### The maximum atomic spin moment of Mn3Fe3Sn2 (P-6m2) as a function of biaxial strain in the (0001) plane

For Mn3Fe3Sn2 (P-6m2), the biaxial strain in the (0001) plane is sought at which the maximum atomic spin moment equals 3.25 μB to within 0.02 μB. The calculations employ r2SCAN and were run in the unnamed code. Prior to these calculations, the crystal structures had been relaxed with PBE. The runs are restricted to -3, -1.5, 0 and +1.5 %, and no other settings are available.

The initial run was made at -1.5 % and produced 2.97 μB. To determine the direction of change, given that the value is too low, a second run was made at 0 %. It produced 3.12 μB. On a straight-line estimate through the last two results, the target lies at about +1.3 %. The next run was therefore made at +1.5 %, the nearest possible setting, and gave 3.25 μB. The result is within the tolerance, so no further runs are required.